Among 8 crystals that contain lithium, one with a maximum atomic spin moment of 3.705 μB within 0.010 μB is sought. PBEsol calculations in VASP treat one candidate at a time. Structures used here come from an earlier relaxation with PBE. Known density of states near the Fermi level of the candidates, from earlier calculations:

```
candidate,structure,DOS within 0.2 eV of the Fermi level (states/eV per atom)
NaLiMn2Te4,Pm,0.463
LiMnO2,R3m,0.706
LiMnS2,R-3m,0.448
NaLiMn2S4,Pm,0.544
LiFeO2,R3m,0.744
Li2FeIrO4,R-3m,0.672
NaLiMn2Se4,Pm,0.421
LiTlRu2,I4/mmm,1.318
```

Among crystals that contain lithium, a higher density of states near the Fermi level has mostly gone with a smaller maximum atomic spin moment in earlier results. The choice of the next candidate relies on this, within crystals that contain lithium only. A first calculation for NaLiMn2Te4 yields 4.034 μB. The result exceeds the target. Next is NaLiMn2S4, whose density of states near the Fermi level is higher at 0.544 states/eV per atom, and it gives 3.711 μB. The search stops here, since this crystal meets the target. Total: two runs.